We have 12 crystals of three elements. We want one with a transverse speed of sound of 2.425 km/s, give or take 0.050 km/s. Each candidate is calculated in turn with SevenNet-0 in SevenNet 0.13.0.

For each candidate, earlier calculations provide the mean nearest-neighbour distance. These values are collected below.

| candidate | mean nearest-neighbour distance (Å) |
|---|---|
| TaVC2 (P4/mmm) | 2.133 |
| NaInF4 (R-3m) | 2.205 |
| Co3Ni4Cu (P2/m) | 2.473 |
| MgFeCo2 (Heusler) | 2.528 |
| GaIn7N8 (Pmm2) | 2.133 |
| TiSn3Te8 (R-3m) | 2.855 |
| GaBP2 (R3m) | 2.058 |
| Ge2SnO6 (C2) | 1.786 |
| Nb4AsP3 (C2) | 2.533 |
| In6As5P (Cm) | 2.633 |
| Mn2CuO3 (I4/mmm) | 2.167 |
| Al4GeO8 (C2/m) | 1.812 |

For crystals of three elements, mean nearest-neighbour distance and transverse speed of sound tend to move in opposite directions. A larger mean nearest-neighbour distance mostly means a lower transverse speed of sound. This trend steers the search.

1. The search begins with NaInF4, which gives 2.223 km/s.
2. Below the target, so we move to a smaller mean nearest-neighbour distance. TaVC2 (2.133 Å) yields 3.195 km/s.
3. The linear estimate from the last two results is a mean nearest-neighbour distance of about 2.190 Å. Among the remaining candidates, Mn2CuO3 is nearest, with 2.167 Å. The result is 2.400 km/s.

This is the crystal we were looking for. Its result matches the target, 2.425 km/s.